## Search among crystals that contain lithium for a target density

Sought: a crystal among 16 crystals that contain lithium whose density is 3.9 g/cm³, within 0.1 g/cm³. The density is obtained with RPBE+D3 in VASP 6.6.1, for one candidate at a time. The following table gives the known mean atomic mass of each candidate.

```
candidate     structure  mean atomic mass (u)
LiBr          NiAs type                 43.42
KLiH2Se2          P-4m2                 34.33
LiMgBi           P4/nmm                 80.08
Li2Te      antifluorite                 47.16
LiAlSi           P4/nmm                 20.67
CaLiBi           P4/nmm                 85.33
LiBr          rock salt                 43.42
LiI           NiAs type                 66.92
LiCl          NiAs type                 21.20
LiSnP            P4/nmm                 52.21
LiF           rock salt                 12.97
Li2BrCl          P4/mmm                 32.31
LiBr        zinc blende                 43.42
LiCl          rock salt                 21.20
Li2Se      antifluorite                 30.95
Li3Sb          P6_3/mmc                 35.65
```

Among crystals that contain lithium, a higher mean atomic mass has mostly been found together with a higher density in earlier results, and the selection was guided accordingly.

For the first candidate, LiBr (NiAs type), a value of 3.4 g/cm³ is found. Since the value is too low, a candidate with a higher mean atomic mass is chosen. Li2Te (47.16 u) gives 3.5 g/cm³. The last value lies below the target. Moving to a higher mean atomic mass, LiSnP (52.21 u) is calculated, and 3.9 g/cm³ is obtained. The target 3.9 g/cm³ is thereby met, so this crystal was taken as the one looked for.